**Matching a desired band gap within crystals that contain silver**

We search 11 crystals that contain silver for a band gap of 1.6 eV within 0.1 eV. The band gap of each candidate is calculated separately with HSE06 in VASP. All crystal structures had previously been relaxed using PBE. For all candidates, the mean atomic mass is known in advance, as listed below.

```
candidate	structure	mean atomic mass (u)
Li4AgCl5	I4/mmm	31.3
VAgO3	Fd-3m	41.4
Cu3AgBr4	P-43m	77.3
InAgSi2O6	I-42m	37.5
ZnAg2SiSe4	C2	78.1
Cs2AgAuI3Cl3	Fmm2	105.8
NaAgH2S2	Pccm	32.8
HfAg4S4	I-42m	82.0
EuAgAs	P6_3/mmc	111.6
GaAgSeS	C2	72.2
AgPO3	Fd-3m	37.4
```

Earlier results for crystals that contain silver show that those with a higher mean atomic mass mostly have a smaller band gap. This guides the choice among the candidates. The first calculation, for HfAg4S4, gives 2.2 eV. This result is too high, so the next candidate should have a higher mean atomic mass. It is Cs2AgAuI3Cl3, with a mean atomic mass of 105.8 u, and gives 1.6 eV. The crystal therefore meets the target. No further candidates were examined.